Among 11 crystals of space group P3m1, we seek one with a mean nearest-neighbour distance of 1.721 Å ± 0.030 Å, computing candidates in turn with MACE-MPA-0 using MACE. Known values of mean atomic mass for all candidates are given below.

```
candidate    mean atomic mass (u)
Ga2SbP                      73.05
CoNiRuSi6                   43.02
Hg4SeS3                    122.19
SiSn3C2                     68.04
TiPd6Si3Ge3                 76.04
CoNiSi                      48.57
ZnBeO2                      26.60
Ge3SnO8                     38.72
MnFe2PtGe2                  84.49
Sc2AlGa3N6                  34.18
TiNb4VN6                    46.21
```

The choice is guided by earlier results for crystals of space group P3m1: those with a higher mean atomic mass mostly have a larger mean nearest-neighbour distance. For CoNiRuSi6, the first candidate, the mean nearest-neighbour distance is 2.339 Å. Since the value lies above the target, we turn to ZnBeO2, whose mean atomic mass is lower at 26.60 u. It gives 1.732 Å. This is the crystal sought, found after two runs.